### Finding the biaxial strain in its plane that gives MoSe2 (single layer) a chosen film height

The task is to find the biaxial strain in its plane at which the film height of MoSe2 (single layer) reaches 3.38 Å, within 0.01 Å. Calculations with PBE in VASP 6.6.1 answer it. The search is limited to -3, -1.5, 0, +1.5 and +3 %. Runs cannot be made at any other setting.

A first calculation at +1.5 % gives 3.31 Å.

Too low so far. To find the direction, the next run is at 0 %. The result is 3.34 Å.

The last two runs suggest, on a straight line, a setting of about -2.0 %. The nearest available one is -1.5 %. At -1.5 %, the value is 3.38 Å.

This is within the tolerance. The search ends.